Using PET-OMat-S+D3(BJ) in UPET 0.3.1, we calculate the surface energy of 12 films with (110) faces one after another until one reaches 0.49 J/m² within 0.07 J/m².

The following table gives the mean nearest-neighbour distance of each candidate as obtained in earlier calculations.

| candidate | crystal structure | film | mean nearest-neighbour distance (Å) |
|---|---|---|---|
| HfSiO4(110) | I4_1/amd | 7.0 Å | 1.73 |
| CsCl(110) | rock salt | 17.5 Å | 3.43 |
| VCrO4(110) | Cmcm | 4.6 Å | 1.82 |
| Si2N2O(110) | Cmc2_1 | 18.9 Å | 1.66 |
| YN(110) | rock salt | 5.2 Å | 2.35 |
| NaI(110) | rock salt | 6.8 Å | 3.14 |
| AgGaS2(110) | I-42d | 7.9 Å | 2.31 |
| NaF(110) | rock salt | 11.3 Å | 2.28 |
| Hf2InPt2Sb(110) | I-42d | 6.7 Å | 2.70 |
| ZnGeP2(110) | I-42d | 5.8 Å | 2.31 |
| InSb(110) | zinc blende | 9.4 Å | 2.84 |
| MgSnAs2(110) | I-42d | 8.7 Å | 2.59 |

In earlier results for films with (110) faces, the surface energy is mostly lower where the mean nearest-neighbour distance is larger. This guides which candidate we examine next.

The search begins with ZnGeP2(110), which yields 1.05 J/m². To bring the value down, we select Hf2InPt2Sb(110), whose mean nearest-neighbour distance of 2.70 Å is larger, and obtain 2.01 J/m². For Hf2InPt2Sb(110), the value departs from the target instead of approaching it, so mean nearest-neighbour distance only partly guides the choice. We proceed with further candidates. Being above the target, this points to a crystal with a larger mean nearest-neighbour distance, and CsCl(110), at 3.43 Å, yields 0.26 J/m². The last two results place the target at a mean nearest-neighbour distance of about 3.33 Å on a straight line. Nearest among the remaining crystals is NaI(110) (3.14 Å), which gave 0.34 J/m². Being below the target, this points to a crystal with a smaller mean nearest-neighbour distance, and InSb(110), at 2.84 Å, yields 0.53 J/m². This crystal meets the requirement, and no further candidates need checking.